Which of 12 crystals of three elements reaches a formation energy of -2.07 eV/atom, within 0.07 eV/atom? Each candidate is calculated in turn with r2SCAN in VASP. The table below lists the mean nearest-neighbour distance of every candidate, taken from earlier calculations.

```
candidate              mean nearest-neighbour distance (Å)
AgBO2 (I-42d)                                         1.73
NaTi2O4 (Imm2)                                        1.95
TaVN2 (Cm)                                            1.92
AlSbO4 (P3_121)                                       1.77
Ca2AuN (Cmcm)                                         2.52
TiPdSi (half-Heusler)                                 2.53
NaSn2As2 (R-3m)                                       2.77
Ga2InAs3 (Cm)                                         2.48
Zr2TaN3 (I4/mmm)                                      2.23
GaAlN2 (I-42d)                                        1.90
MgZn2O3 (I4/mmm)                                      2.12
In3Ag12Au (Pmmm)                                      2.92
```

The choice is guided by earlier results for crystals of three elements, in which the formation energy is mostly higher where the mean nearest-neighbour distance is larger.

First, NaSn2As2 is calculated, giving -0.32 eV/atom.

Too high. Moving to a smaller mean nearest-neighbour distance, the next candidate is NaTi2O4 (1.95 Å), which gives -2.96 eV/atom.

A straight line through the two latest results suggests a mean nearest-neighbour distance near 2.23 Å. The remaining crystal closest to it is Zr2TaN3 (2.23 Å), with a result of -1.64 eV/atom.

A straight line through the last two results puts the target at a mean nearest-neighbour distance of about 2.14 Å. Of the crystals left, MgZn2O3 comes nearest, at 2.12 Å, and gives -2.05 eV/atom.

This crystal is therefore the one sought, found after four runs.